### Lattice parameter c of SiGeO4 (P6_3mc) as a function of pressure

We look for the pressure at which SiGeO4 (P6_3mc) has a lattice parameter c of 8.7135 Å. A deviation of up to 0.0200 Å is accepted. Each run is a rigid-ion Morse calculation with LAMMPS 22 Jul 2025. Runs are only possible at 0, 5, 10 and 20 GPa.

Starting point: 20 GPa. This gives 8.4972 Å. The last result is too low. The relevant physics is that pressure usually shortens the lattice parameters. 10 GPa lies on the side this suggests. Its result is 8.6566 Å. A straight line through the last two runs reaches the target at about 6.4 GPa. The nearest available setting is 5 GPa, which gives 8.7502 Å. The search ends without a match. The target, 8.7135 Å, falls between the results for the neighbouring settings 5 GPa and 10 GPa. Both miss it by more than the tolerance. 5 GPa comes closest, at 8.7502 Å. Interpolating linearly gives about 7.0 GPa.